**The mean nearest-neighbour distance of Ga2In2SbAs3 (R3m) and the strain along [0001] under uniaxial stress needed to reach a given value**

For Ga2In2SbAs3 (R3m), we look for the strain along [0001] under uniaxial stress that brings the mean nearest-neighbour distance to 2.5955 Å, allowing a deviation of 0.0010 Å, and we do so by running SevenNet-l3i5 calculations in SevenNet. The calculations, however, can be carried out only at -1.5, -0.75, 0, +0.75 and +1.5 %, so any answer has to come from among these settings.

The first run, at 0 %, gives 2.5841 Å. We know that stretching a crystal usually moves its atoms apart. With the current value too low, this points us toward +1.5 %, and the run there gives 2.5961 Å. This meets the target of 2.5955 Å within the tolerance, which brings the search to an end. To reach exactly 2.5955 Å, interpolation between the runs indicates a setting of about +1.425 %.